**Setting the lattice parameter c of TiTaSi4 (Amm2) through the share of Si replaced by Ge**

For TiTaSi4 (Amm2), I look for the share of Si replaced by Ge at which the lattice parameter c comes to 13.7200 Å, within 0.0040 Å, using PET-MAD-S 1.6 in UPET. The available runs cover 0, 5, 8.33 and 12.5 %, with nothing in between.

I start at 0 % and get 13.6916 Å. A value below the target came from the very first run, which used an extreme setting. Only the settings on the opposite side are left, and 5 % is tried next, giving 13.7221 Å. That result is close enough to 13.7200 Å, and the search ends after two runs.